At which pressure does Pb2TeSe (R-3m) attain a minimum direct gap of 0.393 eV within 0.005 eV? I address this question with PBEsol in VASP. I could only run calculations at 0, 0.5, 1 and 2 GPa, so the answer is restricted to these settings.

I start at 2 GPa and obtain 0.310 eV.

My first result, obtained at one limit of the settings, was below the target. With only one direction left to explore, I ran 0.5 GPa next and obtained 0.391 eV.

The result agrees with 0.393 eV within the tolerance, which concluded the search. In total I made two runs.